Goal: find the pressure at which the density of MgPbF6 (P4/mmm) reaches 4.27 g/cm³, within 0.02 g/cm³. Calculated with PBEsol in GPAW. Settings are limited to 0, 1.5, 3, 4.5 and 6 GPa. Other values cannot be run.

Run 1, at 0 GPa, gives 4.01 g/cm³. Value too low at this point. Pressure raises the density, so we try 3 GPa next. The run gives 4.20 g/cm³. By a straight line through the last two points, the target lies at about 4.1 GPa. The run at 4.5 GPa, the closest setting available, gives 4.28 g/cm³. Close enough to 4.27 g/cm³. Search done after three runs.